The task is to find which of 13 crystals of space group C2 has a minimum optical phonon frequency of 48.0 cm⁻¹, within 4.0 cm⁻¹. The minimum optical phonon frequency is calculated for one candidate at a time, with PET-OMat-S in UPET 0.3.1. The table shows the bulk modulus for each candidate. These values were obtained in earlier calculations.

| candidate | bulk modulus (GPa) |
|---|---|
| VCrP8 | 111 |
| In2SeS2 | 64 |
| TaCrP8 | 115 |
| Zn2Pb2As3P | 49 |
| ZrWSi2Ge2 | 148 |
| Cu3Pd7 | 154 |
| Ga4FeAgSe8 | 34 |
| Al2GaIn2N5 | 154 |
| Co4Ag | 149 |
| In4CuAuSn4 | 48 |
| NbCrP8 | 113 |
| Sn9Pb | 42 |
| Mg4Hg2Te4SeS | 38 |

For crystals of space group C2, earlier results link bulk modulus and minimum optical phonon frequency. A higher value of one mostly comes with a higher value of the other. The choice of candidates follows this. A first calculation for Ga4FeAgSe8 yields a minimum optical phonon frequency of 41.7 cm⁻¹. This result is too low. A crystal with a higher bulk modulus is therefore next. This is Sn9Pb, with a bulk modulus of 42 GPa. It gives 34.3 cm⁻¹. For Sn9Pb, the value went the wrong way. The bulk modulus alone does not decide the outcome. The search continues. Since the value is too low, we choose In2SeS2, with a higher bulk modulus of 64 GPa, and obtain 47.7 cm⁻¹. This value is close enough to the target. No further crystal is checked.